Which of 13 crystals that contain ruthenium has a density of states near the Fermi level of 0.590 states/eV per atom, within 0.040 states/eV per atom? I calculate the density of states near the Fermi level with AM05 in SIESTA 5.4.2, one candidate at a time. For the structures, I used the result of a relaxation with PBE done before these runs. The mean atomic mass of all candidates is known beforehand. It is given in the following table.

| candidate | structure | mean atomic mass (u) |
|---|---|---|
| Ca2TaRuO6 | I4/m | 45.82 |
| Ru2Si | P6_3/mmc | 76.74 |
| Ni2RuSi6 | P-3m1 | 43.00 |
| LaTiRuSnO6 | F-43m | 50.26 |
| La2AlRuO6 | I4/m | 50.19 |
| CrRuCN | R3m | 44.77 |
| Pd3Ru3Si2Ge | P-6 | 83.47 |
| BaSrRu2O6 | Imm2 | 52.31 |
| RuMoN2 | P3m1 | 56.26 |
| RuBiO3 | R3m | 71.61 |
| NiRu | P4/mmm | 79.88 |
| BaCaRu2O6 | Amm2 | 47.55 |
| Fe2NiRu | P4/mmm | 67.86 |

Among crystals that contain ruthenium, a higher mean atomic mass has mostly gone with a higher density of states near the Fermi level in earlier results, and this guides my choice.

My first run is for Pd3Ru3Si2Ge, and the result is 0.996 states/eV per atom. Above the target. A crystal with a lower mean atomic mass comes next, RuBiO3 with 71.61 u, giving 0.669 states/eV per atom. From the last two results, a linear estimate puts the target at a mean atomic mass of about 68.74 u. Among the remaining crystals, Fe2NiRu is closest with 67.86 u. It gives 1.752 states/eV per atom. With Fe2NiRu the result went the wrong way, which shows that the mean atomic mass is not the only factor. I carry on. Since the value exceeded the target, the next candidate was chosen with a lower mean atomic mass. The calculation for Ni2RuSi6 (43.00 u) yielded 0.252 states/eV per atom. Linear estimate from the last two runs: a mean atomic mass of about 48.60 u. Of those left, BaCaRu2O6 (47.55 u) is nearest and gives 0.571 states/eV per atom. This is the crystal I was looking for, so the search ends here.